The aim is the biaxial strain in the (0001) plane at which WMoSeS3 (P3m1) has a minimum direct gap of 1.44 eV, within 0.02 eV. Runs with PBE+D3(BJ) in VASP 6.6.1 are used to find it. The available settings are limited to -2.25, -1.5, -0.75 and 0 %.

The search starts at 0 %, which gives 1.13 eV. With the extreme setting, the first result was too low. The search therefore continued on the one remaining side with -1.5 %, which gave 1.33 eV. A linear estimate points to roughly -2.32 %, so the next run is at the nearest setting, -2.25 %. It gives 1.44 eV. This meets the target of 1.44 eV within the tolerance, and the search stops after three runs.